**Finding the share of Pb replaced by Sn that gives PbS (rock salt) a desired lattice parameter a**

We next determine the share of Pb replaced by Sn that gives PbS (rock salt) a lattice parameter a of 5.8843 Å, within 0.0080 Å, through a series of SevenNet-l3i5 calculations in SevenNet. Runs are available at 0, 25, 50, 75 and 100 % and at no other settings.

Our first calculation was done at 0 %. It yields 6.0089 Å. Because the first run was already at a limit of the range and came out too high, the remaining choices all fall on one side. 50 % was next in line and produced 5.9234 Å. From a straight line through the last pair of results, the target should be reached near 73 %. The nearest setting available to us is 75 %, and it yields 5.8824 Å. The run at 75 % gives 5.8824 Å, which meets the target, so we stop here after three runs.